Calculations with CP2K 2026.2, using PBEsol, are performed candidate by candidate in order to find which of 12 crystals of four elements has a formation energy of -2.9077 eV/atom, within 0.1000 eV/atom.

Each candidate's mean atomic mass is known from the outset and appears in the table that follows.

```
candidate    structure  mean atomic mass (u)
Zr3Ru2MoSi3       Amm2                    73
La2TiPbO6          R-3                    63
Sr2ZrRuO6         I4/m                    46
La2Ti3PdO10      I-4m2                    43
InBi3Te5Se          Cm                   146
Zn2Si2Sb3As         C2                    78
Ni3PdRu4Si4         Pm                    67
SrAlGeH           P3m1                    47
Mn2PtRuP2       Pmn2_1                    78
Sb4Te3Se2S          Cm                   106
Sn2Pb3Te4Se        R3m                   145
FeCo2PtB4           Pm                    52
```

Which candidate to try is decided with reference to crystals of four elements, for which earlier work shows that a higher mean atomic mass is mostly accompanied by a higher formation energy. Starting with Sn2Pb3Te4Se, one obtains a formation energy of -0.4491 eV/atom. Being too high, the result points towards a lower mean atomic mass. The choice falls on La2TiPbO6 (63 u), which gives -2.8095 eV/atom. This is the crystal that was looked for, and no further candidates need be examined.